### Setting the transverse strain of AlGa2P3 (P3m1) through the strain along [1-100] under uniaxial stress

For AlGa2P3 (P3m1), the aim is to find the strain along [1-100] under uniaxial stress at which the transverse strain becomes 0.275 %, within 0.060 %. This was done with PET-OMat-S, using UPET 0.3.1. I should say that runs are possible at -2.4, -1.2, +1.2 and +2.4 % and at nothing in between.

The first run was at -2.4 %, with a result of 0.572 %.

The value so far is too high. Since a crystal that is stretched in one direction usually shrinks across it, the next setting belongs on the side that corrects this, so I tried +1.2 %, which gives -0.268 %.

A straight line through the last two runs reaches the target at about -1.1 %. The nearest setting available is -1.2 %, which gave 0.279 %.

This result is close enough to 0.275 %, so no further runs are needed. The search took three runs in total.